The question here concerns W2C (P-31m): what biaxial strain in the (0001) plane brings its volume per atom to 12.284 Å³, give or take 0.030 Å³? Calculations with PET-OMAD-S, carried out in UPET, provide the answer. Runs can be made at -1.5, 0, +1.5 and +3 %, but not at values in between or beyond these.

Starting at 0 %, we obtain 12.355 Å³.

The result up to this point is too high. It is known that stretching a crystal usually gives it more volume, so the setting has to be shifted accordingly, and with −1.5 % the calculation gives 12.223 Å³.

In the end, no setting qualifies. The target of 12.284 Å³ falls between the results for the adjacent settings −1.5 % and 0 %, and both lie outside the tolerance. The closest result belongs to −1.5 %, namely 12.223 Å³, and linear interpolation between the two indicates that the target would be met at about −0.8 %.